We looked for the biaxial strain in the (111) plane that brings the minimum direct gap of BeTe (zinc blende) to 3.712 eV (tolerance 0.020 eV), calculating with PBEsol in GPAW. Before the calculations, the structures were relaxed using HSE06. The settings open to us are limited to -0.8, 0, +0.8 and +1.6 %.

At 0 % the result is 3.655 eV.

This falls short of the target. To find the direction, a second run at +1.6 % was needed, and it gives 3.328 eV.

The result moved away from the target, so the next run is at -0.8 %, in the opposite direction, giving 3.706 eV.

That falls within the tolerance, which ends the search after three runs.